# Mg3AsP (Cmme): setting the uniaxial stress by means of strain along [001] under uniaxial stress

Calculations with PET-OMAD-S+D3(BJ) in UPET are carried out at several settings of strain along [001] under uniaxial stress in order to determine where the uniaxial stress of Mg3AsP (Cmme) reaches −1.051 GPa, within 0.200 GPa. Runs can be carried out at -2.4, -1.2, +1.2 and +2.4 % only.

Starting at −2.4 %, the value obtained is −2.253 GPa. With the value too low, the relation that more stretching needs more tensile stress determines the side on which to continue. The run at +1.2 % returns 1.110 GPa. The straight line through the two latest results crosses the target at about −1.1 %. Accordingly, the next run is made at −1.2 %, the closest available setting. It gives −1.130 GPa. This value agrees with the target of −1.051 GPa within the tolerance, so no further run is required.